This search aimed to find the strain along [1-100] under uniaxial stress that brings the volume per atom of MoP (P6_3/mmc) to 14.034 Å³, within 0.020 Å³. All runs used PBEsol in VASP. Runs were only possible at -3, -1.5, 0, +1.5 and +3 %.

The search began at 0 %. The result was 14.151 Å³.

Because stretching a crystal usually gives it more volume and the last result was too high, the next setting followed directly: -1.5 %. Its run gave 14.047 Å³.

This was within the tolerance, so the search ended after two runs.